Finding the biaxial strain in the (10-10) plane that gives Hg2TeSe (R3m) a target volume per atom

At which biaxial strain in the (10-10) plane does the volume per atom of Hg2TeSe (R3m) reach 31.520 Å³, within 0.040 Å³? We answer this with LDA calculations in CP2K. Keep in mind that runs are possible only at 0, +1, +2 and +3 %.

The starting run at 0 % comes out at 31.000 Å³.
So far the result is too low. We know that stretching a crystal usually gives it more volume, and this tells us which side to move to. The next setting is +2 %, and it gives 31.513 Å³.
Since this lies within the tolerance, we stop here.